The aim is to find, among 11 crystals that contain sulfur, one with a band gap of 1.33 eV, within 0.10 eV. Candidates are calculated one at a time with PBE0 in VASP. All calculations start from structures relaxed with PBEsol.

Each candidate's mean atomic mass is known beforehand and shown in the table below.

| candidate | structure | mean atomic mass (u) |
|---|---|---|
| CsNaS | P4/nmm | 62.65 |
| Pb5TeSe2S2 | I4mm | 138.57 |
| Sc2PbS4 | Pnma | 60.76 |
| Zn7Se6S | Imm2 | 68.82 |
| MgCd2SeS2 | P3m1 | 65.37 |
| Zn5TeSeS3 | C222 | 62.97 |
| MgS | P6_3mc | 28.18 |
| Cd2Sn4Se3S3 | P2/m | 86.06 |
| BaLi2S2 | P-3m1 | 43.07 |
| Zn4Te3S | Pmm2 | 84.55 |
| Zn3BeS4 | R3m | 41.67 |

The choice is guided by earlier results for crystals that contain sulfur: those with a higher mean atomic mass mostly have a smaller band gap. For the first candidate, Zn4Te3S, the result is 2.62 eV. Since the result is too high, Pb5TeSe2S2 is chosen for its higher mean atomic mass (138.57 u). It gives 1.31 eV. This is within the tolerance of the target, so this crystal is the one sought.